Share of Zr replaced by Hf as a means of setting the lattice parameter c of ZrO2 (P4_2/nmc)

This page records a search for the share of Zr replaced by Hf that brings the lattice parameter c of ZrO2 (P4_2/nmc) to 5.254 Å (tolerance 0.003 Å), using PBE as implemented in VASP. Results can be obtained at 0, 25, 50, 75 and 100 %, but not at intermediate or further settings.

A first calculation at 75 % gives a value of 5.242 Å.

The result lies too low, and one run alone does not indicate the direction of change. A second calculation at 25 % yields 5.267 Å.

Fitting a straight line to the two most recent points suggests about 51 %. The closest setting that can be used is 50 %, where the result is 5.254 Å.

The result is within the tolerance, so no further runs are needed. The search required three runs in total.